**A wanted minimum direct gap among crystals that contain oxygen**

Here, 12 crystals that contain oxygen are candidates. One of them should have a minimum direct gap of 3.07 eV, within 0.10 eV. The candidates are calculated one by one with revPBE, using SIESTA 5.4.2.

For each candidate, formation energy has already been calculated. The results are given in the table.

```
candidate,structure,formation energy (eV/atom)
YTaO4,I-4m2,-3.14
ZrHfO4,P-4m2,-3.33
ScAlAg2O4,P-3m1,-1.98
BaCa2Ti3O9,Cmmm,-3.06
CdSi2PbO7,C2,-1.70
Nb2O5,C2/m,-2.57
HfO2,Pbcn,-3.39
SiO2,rutile,-2.37
BaSrO2,P4/mmm,-2.61
HfTi2O6,C2,-3.06
SnSiO3,cubic perovskite,-1.55
Zr3HfO8,R-3m,-3.37
```

Among crystals that contain oxygen, a higher formation energy has mostly been found together with a smaller minimum direct gap. The choice of candidates is guided by this.

For BaCa2Ti3O9, taken first, a minimum direct gap of 2.04 eV is found. Too low a value is found. Next comes HfO2, whose formation energy is lower, at -3.39 eV/atom. The result is 4.64 eV. By a linear estimate, a formation energy of about -3.19 eV/atom is needed. The closest remaining candidate is YTaO4 (-3.14 eV/atom). The result is 3.00 eV. This is the crystal that was looked for, and the search ends.